The question was at which biaxial strain in the (001) plane the density of LaYAl2O6 (I-42m) would be 6.119 g/cm³, with a tolerance of 0.010 g/cm³. It was answered by runs with PBEsol in VASP 6.6.1. At no setting other than -3.6, -2.4, -1.2 and 0 % was a run possible.

The first run, at 0 %, gave 6.022 g/cm³.

It was known that stretching a crystal usually lowers its density. As the value was too low, -2.4 % was chosen next, and it gave 6.205 g/cm³.

A straight line through the last two runs reached the target at about -1.3 %. The nearest available setting, -1.2 %, gave 6.114 g/cm³.

With this value inside the tolerance, the search was complete after three runs.